# Search over biaxial strain in the (110) plane for a chosen minimum direct gap in Ge (diamond)

The question is which biaxial strain in the (110) plane gives Ge (diamond) a minimum direct gap of 0.37 eV, within 0.01 eV. It is answered by calculations with r2SCAN, carried out in VASP. Calculations are available only at the following settings: -1.5, -1, -0.5 and 0 %.

The first run, at 0 %, gives 0.32 eV. The search proceeds to -1 % and obtains 0.41 eV. This follows from the first run, made at the edge of the range, having returned too low a value, which left only one side to explore. Drawing a straight line through the last two results gives about -0.56 % for the target. The run is made at -0.5 %, the nearest available setting, and yields 0.37 eV. With 0.37 eV at -0.5 %, the target is reached.